This entry searches 9 point defects in crystals that contain arsenic for a change in volume per atom of 1.21 %, allowing a deviation of 0.06 %. Each candidate is calculated separately with PET-MAD-S 1.6 in UPET.

Listed below is the distance to the site's neighbours of each candidate, as found in earlier calculations.

| candidate | crystal structure | defect | mean distance to neighbours (Å) |
|---|---|---|---|
| ScAlInAs3 | P3m1 | 16.7% C | 2.4268 |
| TaAs | I4_1md | Hf-doped, cell of 36 atoms | 2.6536 |
| Li4Zn4As3P | P-43m | Ag-doped, cell of 24 atoms | 2.6039 |
| Be2Si2As3P | Pm | Ga-doped, cell of 32 atoms | 2.4203 |
| Al3In3SbAs5 | Cm | 11.1% Zn | 2.4771 |
| Al5AsP4 | I-4m2 | Sb-doped, cell of 30 atoms | 2.5784 |
| AlGa2SbAs2 | Cm | 25% Ge | 2.4317 |
| Li4Zn4AsP3 | P-43m | Ag-doped, cell of 24 atoms | 2.7296 |
| SrCu4As2 | R-3m | K-doped, cell of 28 atoms | 3.3931 |

The choice follows a trend seen in earlier results for point defects in crystals that contain arsenic, in which a larger distance to the site's neighbours mostly goes with a larger change in volume per atom. For Al3In3SbAs5 with 11.1% Zn, the first candidate, the calculation yields −0.28 %. The value lies below the target. The search therefore turns to Ag-doped Li4Zn4As3P, whose distance to the site's neighbours of 2.6039 Å is larger, and obtains 1.06 %. Drawing a straight line through the last two points, one expects the target at a distance to the site's neighbours of roughly 2.6181 Å. Hf-doped TaAs, with 2.6536 Å, lies nearest to this and yields 0.60 %. The calculation for Hf-doped TaAs does not follow the rule of thumb, as the result moves away from the target. Other factors besides the distance to the site's neighbours are evidently involved, and further candidates are considered. Being too low, this result points to a crystal with a larger distance to the site's neighbours. The choice falls on Ag-doped Li4Zn4AsP3 (2.7296 Å), which yields 1.17 %. Since this result is within the tolerance, the crystal in question is the one looked for.